### Step by step: reaching a chosen strain normal to the plane in SiO2 (rutile) by changing the biaxial strain in the (001) plane

At which biaxial strain in the (001) plane does the strain normal to the plane of SiO2 (rutile) reach 1.896 %, within 0.200 %? We answer this with calculations using BKS in LAMMPS 22 Jul 2025. Runs are available at -3, -1.5, +1.5 and +3 % and at no other settings.

To begin, we try +1.5 %. The result is -0.836 %. The result is too low, and a crystal that is stretched in a plane usually gets thinner across it. Following that, we choose -3 % for the next run and obtain 1.962 %. This lies within the tolerance, so we are done.